Debye temperature across crystals of space group Cm that contain nitrogen

Which of 10 crystals of space group Cm that contain nitrogen has a Debye temperature of 400 K, within 10 K? Candidates are calculated one at a time with MACE-MPA-0 in MACE 0.3.16. From earlier runs, the volume per atom of each candidate is as follows.

| candidate | volume per atom (Å³) |
|---|---|
| Sc2AlGa3P3N3 | 16.17 |
| Y3Sc2AlN6 | 12.85 |
| ZrCrCN | 10.31 |
| HfCrCN | 10.00 |
| ScAlGa6In4N12 | 13.18 |
| TiCrCN | 8.75 |
| LaY3Si6N8O6 | 12.26 |
| ScGa5N6 | 12.07 |
| In3AsPN | 23.30 |
| Al4Ga4As5PN2 | 19.45 |

Previous data on crystals of space group Cm that contain nitrogen link a larger volume per atom to a lower Debye temperature in most cases, and that steers which candidate comes next.

1. In3AsPN is calculated first and gives 248 K.
2. Since this falls short, a candidate with a smaller volume per atom is chosen: Al4Ga4As5PN2 (19.45 Å³), which returns 344 K.
3. The two most recent results, joined by a straight line, point to a volume per atom of roughly 17.20 Å³. Sc2AlGa3P3N3, with 16.17 Å³, is the nearest remaining candidate, and its calculation gave 394 K.

That matches the target within tolerance, and the search ends with this crystal.